### Finding the biaxial strain in the (100) plane at which ZnAl4Pd (I422) reaches a wanted density

This search targets a density of 4.72 g/cm³ (within 0.01 g/cm³) for ZnAl4Pd (I422), varying the biaxial strain in the (100) plane. All runs use PBE in VASP 6.6.1. Runs can be performed at -1.2, 0, +1.2 and +2.4 %, but not at any intermediate setting.

At 0 %, the first result is 4.76 g/cm³.

The result so far is too high. Since stretching a crystal usually lowers its density, we move to +1.2 %, which gives 4.72 g/cm³. That result meets the target of 4.72 g/cm³ within the tolerance, and we stop after two runs.